# GaS (R-3m): setting the density by changing the pressure

This search looks for the pressure at which the density of GaS (R-3m) comes to 4.24 g/cm³, within 0.02 g/cm³. Each run uses rev-vdW-DF2 in VASP. Only the values 0, 1, 2 and 4 GPa can be sampled in the calculations.

We start at 0 GPa. The result is 3.87 g/cm³.

The value so far is too low. We know that pressure raises the density. The next run therefore used 2 GPa. It gave 4.08 g/cm³.

From a straight line through the last two points, the target lies at about 3.5 GPa. The run at 4 GPa gives 4.23 g/cm³.

This is within the tolerance of the target. The search ends here.